The question here is at which biaxial strain in the (0001) plane the volume per atom of Ga2SeS (P6_3mc) reaches 23.47 Å³, within 0.04 Å³. We answer it with PBE+D3(BJ) calculations in VASP. The list of possible settings is short: -0.75, 0, +0.75 and +1.5 %. Nothing outside that list can be run.

The first run is at −0.75 %, and it gives 22.73 Å³. Here the physics tells us where to go: stretching a crystal usually gives it more volume. Our value is too low, so we step to +0.75 % and get 23.24 Å³. If we draw a straight line through the last two points, it hits the target near +1.43 %. So we run at +1.5 %, the closest available setting, and get 23.48 Å³. Close enough, so no further runs are needed.

For reference, the table collects all of those runs in sequence.

| strain (%) | volume per atom (Å³) |
|---|---|
| −0.75 | 22.73 |
| 0.75 | 23.24 |
| 1.5 | 23.48 |